The task is to find, among 16 crystals that contain selenium, a crystal with an effective electron mass of 0.68 mₑ, within 0.09 mₑ. Each candidate is calculated in turn with r2SCAN+D4 in the unnamed plane-wave code.

From earlier calculations we already know the minimum direct gap of each candidate:

```json
[
  {"candidate": "Ga2AgAsSe2", "structure": "I-4m2", "minimum direct gap (eV)": 0.399},
  {"candidate": "Ga2Se2S", "structure": "Imm2", "minimum direct gap (eV)": 1.919},
  {"candidate": "In4Se3S", "structure": "P3m1", "minimum direct gap (eV)": 0.922},
  {"candidate": "In2SeS", "structure": "P-6m2", "minimum direct gap (eV)": 0.994},
  {"candidate": "Mg3Zn2CdSe3S3", "structure": "P31m", "minimum direct gap (eV)": 2.414},
  {"candidate": "BiSbSe3", "structure": "R3m", "minimum direct gap (eV)": 0.437},
  {"candidate": "Al2TeSe", "structure": "P-6m2", "minimum direct gap (eV)": 1.740},
  {"candidate": "Zn2Cd2SeS3", "structure": "R3m", "minimum direct gap (eV)": 1.650},
  {"candidate": "In2SeS", "structure": "P-3m1", "minimum direct gap (eV)": 1.061},
  {"candidate": "Al4Se3S", "structure": "P3m1", "minimum direct gap (eV)": 2.736},
  {"candidate": "Al2Se2S", "structure": "Imm2", "minimum direct gap (eV)": 2.686},
  {"candidate": "Bi4SeS5", "structure": "Pm", "minimum direct gap (eV)": 0.960},
  {"candidate": "H3SeC4", "structure": "P2_1/c", "minimum direct gap (eV)": 2.587},
  {"candidate": "LiH3Se3C", "structure": "Pna2_1", "minimum direct gap (eV)": 2.266},
  {"candidate": "H8SeC13", "structure": "P2/c", "minimum direct gap (eV)": 2.565},
  {"candidate": "In2SeS", "structure": "R3m", "minimum direct gap (eV)": 1.028}
]
```

We let earlier results for crystals that contain selenium guide the choice. In those, the ones with a larger minimum direct gap mostly have a larger effective electron mass.

For Mg3Zn2CdSe3S3, the first candidate, we obtain 0.18 mₑ. Too low. We move to Al4Se3S, whose minimum direct gap is larger at 2.736 eV, and get 0.74 mₑ. That meets the target of 0.68 mₑ, and this crystal is the one we were after.